The target is a maximum zone-centre phonon frequency without LO shift of 445.93 cm⁻¹ for CoSi (P2_13), with an accepted deviation of 0.60 cm⁻¹. The required biaxial strain in the (111) plane is found from a series of PET-OMat-S+D3(BJ) calculations in UPET. Calculations can be performed only at 0, +0.8, +1.6 and +2.4 %.

The first run is made at 0 % and gives 452.68 cm⁻¹. Because the first run was placed at the end of the available range and its value was too high, the search is restricted to the settings on one side. The next run uses +0.8 %, and 449.43 cm⁻¹ is obtained. The last two runs are joined by a straight line, which meets the target at roughly +1.66 %. A run at +1.6 %, the nearest available setting, yields 447.26 cm⁻¹. A straight line through the last two runs reaches the target at about +2.09 %. The nearest available setting, +2.4 %, is used next and gives 444.38 cm⁻¹. The search is closed without a setting that meets the tolerance. For +1.6 % and +2.4 %, neighbouring settings, the results enclose the target of 445.93 cm⁻¹, but both miss it by more than allowed. +1.6 % gives the closer result, 447.26 cm⁻¹. From a linear fit through the two results, about +1.97 % is estimated for the target.